We have 12 films that contain nickel and want one with a work function of 4.335 eV, within 0.060 eV. The work function is calculated for one candidate at a time, with PBE using CP2K. The following table shows the mean nearest-neighbour distance of the candidates, as found in earlier calculations.

\begin{tabular}{lrrr}
\hline
candidate & crystal structure & film & mean nearest-neighbour distance (Å) \\
\hline
SrNi2Ge2(100) & I4/mmm & 4.2 Å & 2.4642 \\
AlNi2Cu(110) & – & 8 Å, Cu at the surface & 2.4284 \\
Ni3P2Te4(10-10) & – & 10 Å, P at the surface & 2.4103 \\
LaNiSi2(001) & Cmcm & 4.1 Å & 2.5072 \\
NiSi(100) & Pnma & 15.3 Å & 2.2889 \\
Ni3B2C(001) & – & 9 Å, C at the surface & 1.8862 \\
NiAuSn2(10-10) & P-3m1 & 10.9 Å & 2.6429 \\
LiNi2AgP2(100) & – & 8 Å, Ag at the surface & 2.3169 \\
AlNiPtAs(100) & Pmn2\_1 & 3.7 Å & 2.4379 \\
YNi(010) & Pnma & 10.3 Å & 2.6036 \\
NiSi2(111) & – & 12 Å, Si at the surface & 2.3310 \\
Ni2SiGe(010) & P2\_1/m & 6.8 Å & 2.2944 \\
\hline
\end{tabular}

For films that contain nickel, a larger mean nearest-neighbour distance has mostly gone together with a smaller work function in earlier results. We use this to decide which candidate to try. The search starts with Ni3P2Te4(10-10), which gives 5.005 eV. Too high. NiAuSn2(10-10), with a larger mean nearest-neighbour distance of 2.6429 Å, comes next. It yields 4.372 eV. This matches the target within the tolerance, so this crystal is the one we were looking for.